Target: a longitudinal speed of sound of 5.443 km/s ± 0.090 km/s, among 12 crystals that contain sulfur. Each longitudinal speed of sound is calculated individually with SevenNet-l3i5+D3(BJ) in SevenNet. The mean atomic mass is available for each candidate beforehand:

```
candidate       structure  mean atomic mass (u)
Mg3ZnCd2Se3S3        P31m                  58.0
Mg7ZnTeSeS6            Cm                  39.7
Be3Cd3Se5S           P3m1                  65.9
Zn2AlAgS2O2          Fmm2                  45.2
LiGaSeS        I2_12_12_1                  46.9
Sc2AlGaS6              Cm                  37.9
Cd3Bi2S2Cl8          C2/m                  73.5
Hg3BiSbS2Cl8           Cm                  85.3
LuAlGa2S6              R3                  53.4
HfS2                 Pa-3                  80.9
Li2Ga2Se3S             C2                  52.8
Cs2CdS2O6            R-3m                  48.9
```

The choice of candidate follows a trend seen in earlier results for crystals that contain sulfur: a higher mean atomic mass mostly comes with a lower longitudinal speed of sound. First, LiGaSeS is calculated, giving a longitudinal speed of sound of 4.248 km/s. Below the target, so the search turns to a lower mean atomic mass. Mg7ZnTeSeS6, at 39.7 u, yields 5.250 km/s. A linear estimate from the last two results points to a mean atomic mass near 38.3 u. The closest remaining candidate is Sc2AlGaS6, at 37.9 u, with a result of 5.763 km/s. Status: no hit. The results collected so far and the search rule narrow the mean atomic mass of the wanted crystal to between 37.9 u and 39.7 u. None of the candidates not yet run lies inside this window. The closest value was 5.250 km/s, for Mg7ZnTeSeS6.